This search goes through 11 crystals of space group Pm for a formation energy of -0.698 eV/atom, within 0.030 eV/atom. PET-OMat-S calculations in UPET 0.3.1 treat one candidate at a time. From earlier calculations, the mean nearest-neighbour distance is known for every candidate:

| candidate | mean nearest-neighbour distance (Å) |
|---|---|
| Si4GePbN8 | 1.78 |
| GaCuTeS | 2.39 |
| Nb2PtIrW4 | 2.60 |
| AlGaB2N4 | 1.65 |
| EuGa2Se2S2 | 2.47 |
| Mg2BeCd2HgSe6 | 2.50 |
| AlGaInAs3 | 2.52 |
| In2NiCu4Ag | 2.62 |
| AlGaIn4P6 | 2.47 |
| Hf3VB4 | 2.12 |
| Mn3PtIrMo3 | 2.55 |

Among crystals of space group Pm, a larger mean nearest-neighbour distance has mostly gone with a higher formation energy in earlier results. The choice follows this trend. Starting with AlGaInAs3 gives -0.330 eV/atom. Above the target. Hf3VB4 has a smaller mean nearest-neighbour distance, 2.12 Å, and gives -0.702 eV/atom. This is the crystal that was looked for, so the search ends.